# Search over thickness of a film with (11-20) faces for the target electron affinity of TiSiC2 (P3m1)

For TiSiC2 (P3m1), the thickness of a film with (11-20) faces is varied until the electron affinity equals 3.878 eV within 0.030 eV. Each run is a PBEsol calculation in GPAW. Only the settings 4.9, 6.5, 8.1 and 9.7 Å can be run.

The first run, at 8.1 Å, gives 3.390 eV. The result is below the target. A second run at 9.7 Å is needed to see which way to go, and it gives 3.352 eV.

Wrong direction. Next: 6.5 Å, on the opposite side. Result: 3.473 eV. The step was too small. Going further, to 4.9 Å, gives 3.865 eV. This satisfies the tolerance, so no further runs are needed. Total: four runs.